### Target minimum direct gap for AlAs (zinc blende): scan of biaxial strain in the (111) plane

Calculations with HSE06@PBE in GPAW 26.7.0 determine the biaxial strain in the (111) plane that brings the minimum direct gap of AlAs (zinc blende) to 2.22 eV within 0.04 eV. Crystal structures relaxed with PBE before these calculations. Runs are possible only at -1, 0, +1 and +2 %.

Run 1 at 0 %: 2.55 eV. Too high, direction unknown from one run. Second run at +1 % gives 2.34 eV. A straight line through the last two results points to about +1.6 %. The nearest setting, +2 %, gives 2.13 eV. Between +1 % and +2 % the result passes 2.22 eV, but neither setting is close enough. Best available: +2 %, 2.13 eV. Estimated crossing by linear interpolation: about +1.6 %.